Which of 14 crystals that contain zirconium has a transverse speed of sound of 2.810 km/s, within 0.090 km/s? The transverse speed of sound is calculated with MACE-MPA-0 in MACE, one candidate at a time. Earlier calculations give the volume per atom of each candidate:

| candidate | structure | volume per atom (Å³) |
|---|---|---|
| ZrAlWC | P6_3mc | 14.880 |
| ZrTaSiN | R3m | 14.661 |
| CaCeZr2O7 | Imma | 13.878 |
| ZrHfTi2N4 | Pmmm | 10.947 |
| Zr6FeS2 | P-62m | 18.340 |
| ZrHf5N6 | P4/mmm | 11.749 |
| KLaZr2O6 | P4/mmm | 14.546 |
| ZrRuN | Pmn2_1 | 13.315 |
| Zr6FeTeS | P-6 | 19.869 |
| ZrHfInTlO6 | Cm | 20.850 |
| Mg4ZrSnO8 | F-43m | 11.764 |
| ZrVMoSi6 | P2 | 14.224 |
| ZrTi5C2N2 | C2 | 12.156 |
| SrSc2ZrO6 | Pmc2_1 | 12.586 |

For crystals that contain zirconium, a larger volume per atom has mostly gone with a lower transverse speed of sound in earlier results. The choice is guided by that.

For KLaZr2O6, the first candidate, the transverse speed of sound is 3.902 km/s.

Above target, so the search moves to a larger volume per atom: Zr6FeS2 at 18.340 Å³ gives 2.828 km/s.

The search ends here, after two runs: this crystal meets the target, 2.810 km/s.